Finding the pressure that gives WMoTe2S2 (P-6m2) a chosen lattice parameter c

The aim here is to find the pressure at which the lattice parameter c of WMoTe2S2 (P-6m2) reaches 12.75 Å, to within 0.03 Å. This was done with calculations using MACE-MPA-0+D3(BJ) in MACE. In practice, runs were possible at the following settings and no others: 0, 2, 4 and 6 GPa.

A first run was made at 0 GPa, and the result is 13.24 Å.

It is known that pressure usually shortens the lattice parameters. As the result up to this point was too high, this pointed towards 4 GPa, which gave 12.74 Å.

As this falls within the tolerance, no further runs were needed.

If the runs are interpolated, a value of exactly 12.75 Å would occur at roughly 3.92 GPa.